The question for W2MoSi6 (C222) is this: at which pressure does its lattice parameter b come to 7.869 Å, within 0.005 Å? Calculations with PET-OMat-S+D3(BJ) in UPET will tell us. In answering this, we are restricted to the settings at which a run can be made, namely 0, 2.5, 5 and 10 GPa.

Our first run is made at 0 GPa and returns 7.912 Å. We know that pressure usually shortens the lattice parameters. With the current value too high, this points us toward 5 GPa, and the run there gives 7.856 Å. Since the target falls between the values found at 0 GPa and 5 GPa, the next run is at 2.5 GPa, in between, and it yields 7.883 Å. The target of 7.869 Å falls between the results for 2.5 GPa and 5 GPa, two adjacent settings, and neither is close enough to count. We therefore report the closer one, 5 GPa, with 7.856 Å, and note that a linear estimate puts the target at about 3.8 GPa.